Finding the strain along [100] under uniaxial stress that sets the minimum direct gap of W4TeS7 (Cm)

For W4TeS7 (Cm) we seek the strain along [100] under uniaxial stress that brings its minimum direct gap to 1.460 eV, allowing a tolerance of 0.005 eV. The calculations are run with PBE+D3(BJ) in GPAW 26.7.0. We are restricted to the settings -1.6, -0.8, 0, +0.8 and +1.6 %, since runs are possible at these and at no others.

The opening run is made at -1.6 %, and it returns 1.435 eV.

With the first run made at a limit of the range and its value too low, settings on only one side are left for consideration. -0.8 % is selected next. The result is 1.458 eV.

This is within the tolerance, so the search stops here.